Candidates are calculated one after another until one has a mean nearest-neighbour distance of 2.134 Å, within 0.030 Å. The pool holds 11 crystals of four elements. The method is SevenNet-l3i5 in SevenNet 0.13.0.

The candidates and their known mean atomic masses are listed below.

```
candidate   structure  mean atomic mass (u)
CsKSn2Cl6      P4/mmm                 62.21
SrHfTi2O6      P4/mmm                 45.78
La3AlGa2O9      P-3m1                 48.48
In8Sb6AsP        Imm2                109.69
TiRuPb2O6        I4/m                 65.93
Ba2SrTi3O9       P3m1                 43.32
Ba2HfPbO6      P4/mmm                 75.63
HfTi2NbO8          Cm                 41.26
Sr2FePtO6      P4/mmm                 52.22
La2MnSiO6         P-1                 45.68
AlBiAsP          Pmm2                 85.46
```

For crystals of four elements, the mean atomic mass and the mean nearest-neighbour distance tend to rise together. A higher mean atomic mass usually means a larger mean nearest-neighbour distance. The search uses this pattern.

1. The search starts with HfTi2NbO8. The result is 1.930 Å.
2. The target is higher. Hence Sr2FePtO6 is tried, whose mean atomic mass is higher at 52.22 u. Its value is 2.135 Å.

This is the crystal sought. The search stops after two runs.